# Selecting among films that contain sulfur by their ionisation energy

The question addressed here is which of 8 films that contain sulfur reaches an ionisation energy of 4.92 eV, allowing a deviation of 0.04 eV. Candidates were calculated singly with LDA in CP2K 2026.2. The geometries were taken from an earlier relaxation performed with PBEsol. Earlier calculations provide the band gap for every candidate, as given in the following table.

| candidate | crystal structure | film | band gap (eV) |
|---|---|---|---|
| Zn5Te3S2(11-20) | R3m | 8.2 Å | 1.815 |
| GaInTeS(100) | Pmn2_1 | 8.2 Å | 0.417 |
| Al2CS(11-20) | R3m | 6.9 Å | 1.043 |
| VTl2CS(11-20) | P-6m2 | 3.5 Å | 0.215 |
| Zn2TeS(11-20) | P3m1 | 8.1 Å | 1.965 |
| PbSO3(001) | Pnma | 10.2 Å | 3.227 |
| Ag2S(100) | Cmcm | 4.7 Å | 1.946 |
| Pb5Te2S3(11-20) | R-3m | 4.3 Å | 1.389 |

Among films that contain sulfur, a larger band gap has in earlier results mostly gone together with a higher ionisation energy, and the search makes use of this.

Starting with Pb5Te2S3(11-20), the result is 5.04 eV.

As the result exceeds the target, the search moves to a smaller band gap. The next candidate, Al2CS(11-20) (1.043 eV), yields 4.89 eV.

The result falls within the tolerance, so this crystal is the one that was looked for, and the search ends after two runs.